**Reaching a chosen electron affinity in Sn (diamond) by adjusting thickness of a hydrogen-capped film with (110) faces**

At which thickness of a hydrogen-capped film with (110) faces does the electron affinity of Sn (diamond) reach 3.993 eV, within 0.030 eV? To answer this, calculations with LDA in GPAW 26.7.0 are run at several settings. The calculations, however, can only be carried out at 4.7, 7.1, 9.5 and 11.8 Å, and at no other settings.

The first run, at 11.8 Å, gives 4.225 eV. With the first setting at the end of the range giving a value that is too high, there is only one direction left in which to look. The search therefore continues with 7.1 Å, which yields 3.986 eV. Since this is within the tolerance, no further runs are needed, and the search ends after two runs.